An electron affinity of 1.432 eV, within 0.100 eV, is the target for a search among 15 films that contain hydrogen. The calculations use PBEsol in Quantum ESPRESSO, one candidate after another. Earlier calculations give the band gap of each candidate:

```
candidate          crystal structure                              film  band gap (eV)
NaHS(100)                          –           11 Å, Na at the surface           2.99
Na2LiH3S3(100)                     –           11 Å, Li at the surface           3.02
NaHO(010)                     P2_1/m                             5.1 Å           2.53
Si2Ge2H(010)                       –  13 Å, H-capped, H at the surface           0.40
Ba2HF3(11-20)                    R3m                             4.4 Å           3.47
NaAgH2F4(010)                   C2/m                             7.0 Å           2.80
Li3CuHN(001)                       –           10 Å, Cu at the surface           0.59
NaH(001)                   rock salt                             7.2 Å           3.17
PbHBrO(100)                     Pnma                             3.6 Å           2.60
Cs2PtH6(110)                   Fm-3m                             9.4 Å           3.70
Zr3Si3H2N6F4(010)                  –             7 Å, H at the surface           2.47
Si3H(111)                          –   9 Å, H-capped, H at the surface           1.01
KHS(100)                      P2_1/m                             8.4 Å           3.00
La4H3N3(100)                    P2/m                             6.0 Å           1.56
Ge3H(111)                          –  10 Å, H-capped, H at the surface           0.42
```

For films that contain hydrogen, earlier results link a larger band gap to a smaller electron affinity in most cases. The choice of the next candidate follows this trend.

The calculation for Si2Ge2H(010) comes first and yields 3.949 eV. This is too high, so the next candidate has a larger band gap: NaHS(100), at 2.99 eV. It gives 2.000 eV. To lower the result, a crystal with a larger band gap is taken: Ba2HF3(11-20) (3.47 eV). Its result is 0.815 eV. By a linear estimate, the target lies at a band gap of about 3.22 eV. The next candidate is NaH(001), nearest at 3.17 eV, with a result of 0.937 eV. Too low, so the search moves to a smaller band gap. The choice is KHS(100), with 3.00 eV, which gives 1.436 eV. The result lies within the tolerance, so this crystal is the one sought. The search took five runs.